For ReMoSeS3 (P3m1), what pressure gives a density of 7.01 g/cm³ within 0.06 g/cm³? Calculations with rev-vdW-DF2, done in VASP, will tell us. Keep in mind that the search is limited to the settings 0, 2, 4 and 6 GPa, because runs can only be carried out at these.

We begin at 0 GPa and obtain 6.83 g/cm³.

The result so far is too low. Since pressure raises the density, the next setting should lie on the side that corrects this, so we ran 2 GPa, which gave 7.13 g/cm³. Here the search stops without success. Settings 0 GPa and 2 GPa sit next to each other, and their results fall on either side of 7.01 g/cm³, but neither is close enough. The nearer one is 2 GPa, which gave 7.13 g/cm³. Drawing a straight line between the two results puts the target at roughly 1.2 GPa.